Using PBEsol in VASP, we looked for the share of Si replaced by C at which the heat capacity at 300 K of Si (diamond) equals 20 J/(K·mol of atoms) to within 1 J/(K·mol of atoms). Because runs can only be done at 0, 62.5, 87.5 and 100 %, the question has to be settled at one of these settings.

At 87.5 %, the first calculation yields 9 J/(K·mol of atoms). Since the value is too low and one point alone gives no direction, we try 100 % next, which yields 6 J/(K·mol of atoms). Fitting a straight line through the two most recent results gives about 42 %, and the nearest setting, 62.5 %, yields 13 J/(K·mol of atoms). A linear estimate based on the last two runs suggests about 25 %, so the next run is at 0 %, which comes out at 20 J/(K·mol of atoms). That is close enough to the target of 20 J/(K·mol of atoms), and no further runs are needed.